### The minimum direct gap of sheets that contain sulfur: a screening

We search 8 sheets that contain sulfur for one whose minimum direct gap equals 0.82 eV within 0.05 eV. Each candidate in turn gets a calculation with LDA in SIESTA 5.4.2.

We know the mean nearest-neighbour distance of each candidate from earlier calculations, and the table shows these values.

| candidate | form | mean nearest-neighbour distance (Å) |
|---|---|---|
| Ga2In2SeS3 | single layer | 2.388 |
| Mo2TeSeS2 | single layer | 2.471 |
| Hf2SnS6 | single layer | 2.496 |
| WTeS | single layer | 2.514 |
| TiSn2S6 | 2 layers | 2.485 |
| ZrHfS4 | 2 layers | 2.516 |
| Cu2WS4 | 2 layers | 2.244 |
| GeSb2Te2S2 | single layer | 2.781 |

The choice follows a trend from earlier results for sheets that contain sulfur: those with a larger mean nearest-neighbour distance mostly have a smaller minimum direct gap.

The first candidate, Hf2SnS6, gives 1.41 eV. Too high, so we pick a crystal with a larger mean nearest-neighbour distance, namely ZrHfS4 at 2.516 Å. It yields 0.82 eV. So the search ends here, with the crystal it looks for.